### Which crystal to pick among crystals that contain scandium for a target formation energy

Which of 10 crystals that contain scandium has a formation energy of −0.682 eV/atom, within 0.090 eV/atom? The formation energy was calculated with LDA in SIESTA, one candidate at a time. Earlier calculations give the following values of mean nearest-neighbour distance for the candidates.

| candidate | mean nearest-neighbour distance (Å) |
|---|---|
| Sc2InBiO6 (Cm) | 2.10 |
| ScInN2 (C2/m) | 2.24 |
| LiSc2Ir (Heusler) | 2.76 |
| ScGe3BiTe6 (R3m) | 2.86 |
| ScInN2 (P4/mmm) | 2.26 |
| ScSbTe3 (P2/m) | 2.90 |
| Sc3AlN (Pm-3m) | 2.35 |
| ScGeSe2I (I-4m2) | 2.65 |
| SrSc2B2O7 (R32) | 1.59 |
| YScAl2N4 (Pmm2) | 2.09 |

Earlier data on crystals that contain scandium point the way here. Those with a larger mean nearest-neighbour distance mostly show a higher formation energy.

First in line is ScGe3BiTe6. Its formation energy is −0.351 eV/atom.

That is too high, so a crystal with a smaller mean nearest-neighbour distance comes next: LiSc2Ir, with a mean nearest-neighbour distance of 2.76 Å. It gives −0.685 eV/atom.

This crystal meets the target of −0.682 eV/atom and is the one we wanted. The search took two runs.